**Finding the pressure at which Y3ZnTlP4 (P-43m) has a desired minimum direct gap**

Calculations with r2SCAN in the unnamed plane-wave code were used to locate the pressure at which the minimum direct gap of Y3ZnTlP4 (P-43m) came to 2.00 eV, within 0.01 eV. Only the settings 0, 1, 2 and 3 GPa were available for the calculations.

The search began at 0 GPa, which gave 2.04 eV. With the first result too high at an end of the available range, all remaining candidates lay on a single side. 2 GPa was tried next and gave 1.97 eV. A straight line through the last two runs reached the target at about 1.1 GPa. The nearest available setting, 1 GPa, gave 2.00 eV. With this value within the tolerance, the search ended.